Among 14 crystals that contain potassium, the search looks for one with an elastic constant C12 of 34.8 GPa, within 3.0 GPa. Each candidate is calculated separately with PBEsol in CP2K 2026.2.

The following table lists the formation energy for each candidate, taken from earlier calculations.

```
candidate,formation energy (eV/atom)
KN3 (R-3m),-0.2189
KPb2Br5 (I4/mcm),-1.3224
K3IBr2 (P-6m2),-1.7853
KLaHf2O6 (P4/mmm),-3.4188
KNbO3 (R3m),-2.5934
KLi2Sb (Heusler),-0.4954
KPO3 (R3m),-2.0015
CsKIBr (P4mm),-1.7377
KCoO2 (R-3m),-1.2406
K5Sr2Bi3 (I4/mmm),-0.5240
KHCl2 (I4/mcm),-1.3993
KLaTi2O6 (P4/mmm),-3.1432
KBaNbPbO6 (F-43m),-2.1643
KHBr2 (I4/mcm),-1.2365
```

In crystals that contain potassium, the elastic constant C12 is mostly lower when the formation energy is higher, as earlier results show. The search uses this trend to pick candidates.

1. First calculated is KNbO3. Its elastic constant C12 comes out as 94.6 GPa.
2. To lower the result, the search moves to a higher formation energy, choosing KCoO2 (-1.2406 eV/atom). Its result is 84.6 GPa.
3. The result is too high, so the next candidate has a higher formation energy: KN3, with -0.2189 eV/atom. It gives 9.8 GPa.
4. Drawing a straight line through the last two results places the target near a formation energy of -0.5604 eV/atom. Next is K5Sr2Bi3 (-0.5240 eV/atom), which gives 10.4 GPa.
5. To raise the result, the search moves to a lower formation energy, choosing KHBr2 (-1.2365 eV/atom). Its result is 14.0 GPa.

The search ends without a match. Based on the results so far and the rule that guided the search, the wanted crystal should have a formation energy between -1.2406 eV/atom and -1.2365 eV/atom, but none of the untried candidates falls in this range. The closest result came from KHBr2, with 14.0 GPa.